At which biaxial strain in the (001) plane does the band gap of V2O5 (P2_1/m) come to 3.33 eV, within 0.01 eV? Calculations with DD-r2SCANH in the unnamed plane-wave code give the answer. The atomic positions and cell shapes were taken from a prior relaxation with r2SCAN+D3(BJ). Keep in mind that runs exist for -2.4, -1.2, 0, +1.2 and +2.4 % only.

At 0 %, the first run gives 3.16 eV.

The result is below the target. A single run does not tell us the direction, so a second one follows at -2.4 %, giving 3.33 eV.

This meets the target within the tolerance. In total the search took two runs.